## Screening crystals that contain phosphorus by their minimum direct gap

We are looking for a crystal among 12 crystals that contain phosphorus whose minimum direct gap is 1.42 eV to within 0.08 eV. The minimum direct gap is calculated for one candidate after another, using HSE06@PBE in GPAW 26.7.0. Before these calculations, the structures had been relaxed with another method, PBEsol. To guide the search, we can use the mean atomic mass of each candidate, which is already known and given in the table.

```json
[
  {"candidate": "GaPO4 (P3_121)", "mean atomic mass (u)": 27.4},
  {"candidate": "AlGaIn2P4 (P3m1)", "mean atomic mass (u)": 56.3},
  {"candidate": "Al2InBP4 (Pmm2)", "mean atomic mass (u)": 37.9},
  {"candidate": "Ga5As3P2 (Cm)", "mean atomic mass (u)": 63.5},
  {"candidate": "GaIn5As2P4 (P1)", "mean atomic mass (u)": 76.5},
  {"candidate": "Al3Ga3As4P2 (P3m1)", "mean atomic mass (u)": 54.3},
  {"candidate": "AlB2AsP2 (I-4m2)", "mean atomic mass (u)": 30.9},
  {"candidate": "KSrIn3P4 (P-43m)", "mean atomic mass (u)": 66.1},
  {"candidate": "Ga3InAs3P (Pm)", "mean atomic mass (u)": 72.5},
  {"candidate": "Al6AsP5 (C222)", "mean atomic mass (u)": 32.6},
  {"candidate": "Al4GaP5 (Cm)", "mean atomic mass (u)": 33.3},
  {"candidate": "NaPTeSe (R3m)", "mean atomic mass (u)": 65.1}
]
```

Our choice was guided by earlier results for crystals that contain phosphorus, which show that those with a higher mean atomic mass mostly have a smaller minimum direct gap.

The first candidate is AlGaIn2P4, and its minimum direct gap comes out as 1.71 eV. The result is above the target. Following the rule of thumb, we turn to a higher mean atomic mass and try Ga5As3P2 (63.5 u), which gives 1.81 eV. The result for Ga5As3P2 moved away from the target, against the rule of thumb. So the mean atomic mass is not all that counts, and we continue the search. Since we are above the target, we look for a higher mean atomic mass. For KSrIn3P4 it is 66.1 u, and the result is 0.92 eV. The result is below the target. Following the rule of thumb, we turn to a lower mean atomic mass and try NaPTeSe (65.1 u), which gives 1.49 eV. This is the crystal we were looking for, so the search ends here after four runs.